Adjusting biaxial strain in the (0001) plane to reach a target mean nearest-neighbour distance in Hf3Al3C5 (P6_3/mmc)

The question is: what biaxial strain in the (0001) plane brings the mean nearest-neighbour distance of Hf3Al3C5 (P6_3/mmc) to 2.1398 Å, to within 0.0008 Å? The calculations use PBE in VASP. The available settings are -0.5, 0, +0.5 and +1 %. Values between them cannot be run.

We start at +1 %. The result is 2.1444 Å. At this point the result is too high. It is known that stretching a crystal usually moves its atoms apart. Applying this, the next setting is +0.5 %, and the run gives 2.1393 Å. The value is close enough to the target of 2.1398 Å, so no further run is needed. Exactly 2.1398 Å would lie at about +0.549 %, by interpolation between the runs.